## Search among crystals of space group R3m for a given band gap

Which of 9 crystals of space group R3m has a band gap of 2.38 eV, within 0.04 eV? The band gap is calculated with WC in FLEUR, one candidate at a time. Before these calculations, the structures had been relaxed with PBE.

Known values of the mean atomic mass for all candidates:

```
candidate  mean atomic mass (u)
Zn4HgS5                    62.2
LuYBiSb                   148.7
MgCdTe2                    98.0
VTlC2                      69.8
KNbO3                      36.0
LuYBiP                    126.0
HfNbCN                     74.4
GeTe                      100.1
LuYBiAs                   136.9
```

For crystals of space group R3m, earlier results link a higher mean atomic mass to a smaller band gap in most cases. The choice of the next candidate follows this trend.

Starting with LuYBiAs, the result is 0.00 eV.

To raise the result, a crystal with a lower mean atomic mass is taken: KNbO3 (36.0 u). Its result is 2.40 eV.

This is the crystal that was looked for, and the search stops here.